Screening films that contain aluminium for a given electron affinity

Among 8 films that contain aluminium, one is sought whose electron affinity equals 3.157 eV within 0.060 eV. Each candidate is calculated in turn with TASK in VASP. The crystal structures were relaxed beforehand with a different method, HSE06.

Earlier calculations give the band gap of each candidate, as listed in the following table.

| candidate | crystal structure | film | band gap (eV) |
|---|---|---|---|
| Al4GaAsP4(010) | Cm | 5.8 Å | 1.05 |
| InAlN2(100) | Pna2_1 | 8.6 Å | 2.08 |
| NbAlO4(010) | P2_12_12 | 7.4 Å | 3.39 |
| SrAlGaSe4(100) | P4/nbm | 3.8 Å | 3.67 |
| Al4Sb2AsP(010) | Cm | 10.4 Å | 1.37 |
| Sr3Al2O6(101) | I4/mmm | 3.7 Å | 4.42 |
| ZnAlAsSe(11-20) | R3m | 8.0 Å | 2.92 |
| AlCdAsSe(11-20) | R3m | 6.2 Å | 1.88 |

Earlier results for films that contain aluminium show that those with a larger band gap mostly have a smaller electron affinity. This guides the choice of candidates.

Starting with SrAlGaSe4(100), the search obtains an electron affinity of 2.451 eV.

Because the last result is too low, the search moves to a crystal with a smaller band gap, namely ZnAlAsSe(11-20) (2.92 eV). The result is 3.029 eV.

Since the result is below the target, a crystal with a smaller band gap is chosen next. This is InAlN2(100), whose band gap is 2.08 eV, and its result is 3.128 eV.

This crystal meets the target of 3.157 eV within the tolerance, and the search ends after three runs.